## Crystals of space group P4/mmm: screening for a target mean nearest-neighbour distance

Among 11 crystals of space group P4/mmm, we look for a mean nearest-neighbour distance of 1.685 Å within 0.040 Å, running r2SCAN calculations in GPAW 26.7.0 for one candidate at a time.

For every candidate, the mean atomic mass is known in advance. The table lists it.

| candidate | mean atomic mass (u) |
|---|---|
| Ag2PdBr4 | 91.68 |
| PbSbNO2 | 74.99 |
| NbO2F | 35.98 |
| LaNbPb2O6 | 74.22 |
| Al2CoCu | 44.11 |
| ZrTiSn2O6 | 47.25 |
| Li2PdBr4 | 62.85 |
| ZrAl2PbO6 | 44.84 |
| Ge3SnTe4 | 105.88 |
| CsN3 | 43.73 |
| MgPbS2 | 73.91 |

The choice follows a trend from earlier results for crystals of space group P4/mmm: where the mean atomic mass is higher, the mean nearest-neighbour distance is mostly larger.

Our first calculation, for Li2PdBr4, yields a mean nearest-neighbour distance of 2.630 Å.

The last value lies above the target, so the next candidate needs a lower mean atomic mass. We choose CsN3 (43.73 u), which gives 1.704 Å.

This crystal is the one the search looks for, so it ends here.